## Among crystals that contain gallium, one crystal with the wanted elastic constant C11

This search covers 12 crystals that contain gallium. The target is an elastic constant C11 of 170.41 GPa, within 9.00 GPa, calculated with PET-OMat-S in UPET for one candidate at a time.

The volume per atom of every candidate is known from previous calculations and is tabulated as follows.

| candidate | volume per atom (Å³) |
|---|---|
| Ga3Ge2 (P4/mbm) | 20.1 |
| Ga3BiSbP (P3m1) | 28.1 |
| GaNi6Si2 (P-62m) | 11.3 |
| Al4Ga3Sb5As2 (R3m) | 28.4 |
| Sc4GaPt3 (R-3m) | 18.3 |
| MnGaPtOs (F-43m) | 14.4 |
| Ga2RhRu (P4/mmm) | 13.9 |
| GaAlAs2 (R3m) | 23.7 |
| Ga6Sb3As2P (P3m1) | 26.3 |
| Hf3Ga3Mo2 (P6_3/mcm) | 17.7 |
| Ga5B2N7 (R3m) | 10.1 |
| AlGaAu (half-Heusler) | 19.0 |

Earlier results for crystals that contain gallium show that those with a larger volume per atom mostly have a lower elastic constant C11. This guides the choice of candidates. For the first candidate, GaNi6Si2, the elastic constant C11 is found to be 307.07 GPa. This is too high, so a crystal with a larger volume per atom is taken next: Ga3Ge2, whose volume per atom is 20.1 Å³. It gives 81.59 GPa. Drawing a straight line through the two latest results gives a volume per atom of about 16.6 Å³. Hf3Ga3Mo2, with 17.7 Å³, is closest among those left and yields 243.83 GPa. A linear estimate places the target at a volume per atom of about 18.8 Å³. Among the remaining candidates, AlGaAu is nearest with 19.0 Å³, and its result is 93.40 GPa. A straight line through the last two results puts the target at a volume per atom of about 18.3 Å³. Of the candidates left, Sc4GaPt3 comes nearest (18.3 Å³), and it gives 175.79 GPa. This matches the target of 170.41 GPa within the tolerance, so the search is complete.